Among 11 point defects in crystals that contain tellurium, one with a substitution energy of −0.5 eV, within 0.1 eV, was sought. The substitution energy was calculated for one candidate at a time with SevenNet at the SevenNet-l3i5+D3(BJ) level. Values of distance to the site's neighbours from earlier calculations are collected below for all candidates.

\begin{tabular}{lrrr}
\hline
candidate & crystal structure & defect & mean distance to neighbours (Å) \\
\hline
Mo4Te3Se5 & P3m1 & Sb-doped, cell of 36 atoms & 2.72 \\
BiSb3Te3Se3 & R3m & Cl-doped, cell of 30 atoms & 3.09 \\
Ga3InTeSe3 & P3m1 & P-doped, −0.75\% biaxial strain in the (0001) plane, cell of 32 atoms & 2.31 \\
W4Te3Se5 & P3m1 & As-doped, cell of 36 atoms & 2.56 \\
TeI & – & Cl-doped, sheet, cell of 32 atoms & 2.97 \\
Ga4Te2SeS & P3m1 & Cl-doped, cell of 32 atoms & 2.69 \\
Mg3ZnTe4 & P-43m & I-doped, cell of 32 atoms & 2.98 \\
MoTeSe & P-6m2 & W-doped, cell of 24 atoms & 2.71 \\
Hf2TeSeS2 & Pm & Y-doped, cell of 24 atoms & 2.84 \\
Cd2TeSe & P3m1 & P-doped, cell of 36 atoms & 2.51 \\
ZnCd2Te3 & P3m1 & Ga-doped, cell of 24 atoms & 2.72 \\
\hline
\end{tabular}

Earlier results for point defects in crystals that contain tellurium show that those with a larger distance to the site's neighbours mostly have a lower substitution energy. This is used to guide the choice of candidates.

Sb-doped Mo4Te3Se5 was calculated first, yielding a substitution energy of 0.5 eV. Since the last result was too high, a candidate with a larger distance to the site's neighbours was taken. For I-doped Mg3ZnTe4 (2.98 Å), −0.3 eV was obtained. A linear estimate from the last two results placed the target at a distance to the site's neighbours of about 3.04 Å. The nearest candidate left was Cl-doped BiSb3Te3Se3 (3.09 Å), which gave −0.5 eV. This crystal is therefore the one that was sought, and the search is ended.